A target density of states near the Fermi level among crystals that contain ruthenium

Among 10 crystals that contain ruthenium, which one has a density of states near the Fermi level of 0.519 states/eV per atom, within 0.040 states/eV per atom? We calculate the density of states near the Fermi level one candidate at a time with PBE in VASP.

From earlier calculations we already know the mean nearest-neighbour distance of each candidate, which is listed here:

\begin{tabular}{lrr}
\hline
candidate & structure & mean nearest-neighbour distance (Å) \\
\hline
ZrRuC & P-62m & 2.38 \\
CoNi2RuSi4 & Pm & 2.32 \\
ZnRu3N & Pm-3m & 2.17 \\
LaRu3Pb2 & P6/mmm & 2.85 \\
PtRu3 & Cu3Au type & 2.72 \\
Co2RuSi6 & Immm & 2.34 \\
Ba2TiRuO6 & Fm-3m & 2.18 \\
CoAgRu2 & Pmmm & 2.53 \\
HfRuPb2O6 & C2/m & 2.14 \\
Ti2Ru3W & Cmmm & 2.67 \\
\hline
\end{tabular}

So, going by earlier results for crystals that contain ruthenium, a larger mean nearest-neighbour distance mostly means a higher density of states near the Fermi level, and that is how the candidate is chosen.

Our first pick is PtRu3. It comes out at 1.054 states/eV per atom.

The value lies above the target. A crystal with a smaller mean nearest-neighbour distance should help, so Co2RuSi6 (2.34 Å) is next, giving 0.470 states/eV per atom.

The linear estimate from the last two results is a mean nearest-neighbour distance of about 2.37 Å. Of those left, ZrRuC is nearest, with 2.38 Å, and it comes out at 0.506 states/eV per atom.

With that result, close to 0.519 states/eV per atom, this crystal is the one the search was looking for.